## Lattice parameter c of TaCrN (P4/nmm) as a function of share of Cr replaced by Ru

Runs with PET-OMat-S in UPET 0.3.1 are used to find the share of Cr replaced by Ru at which TaCrN (P4/nmm) reaches a lattice parameter c of 7.3954 Å. A deviation of up to 0.0300 Å is accepted. Runs are possible only at 0, 25, 50, 75 and 100 %.

A run at 75 % comes first. It gives 7.8665 Å. The value is too high. With one point the direction is unclear. At 50 %, the second run gives 7.6046 Å.

The last two runs, joined by a straight line, hit the target near 30 %. The closest available setting is 25 %, which gives 7.4806 Å. By a linear estimate, the target lies at about 8 %. The next run is at 0 %, the nearest available setting. It yields 7.3809 Å. This result meets the target. The search stops after four runs.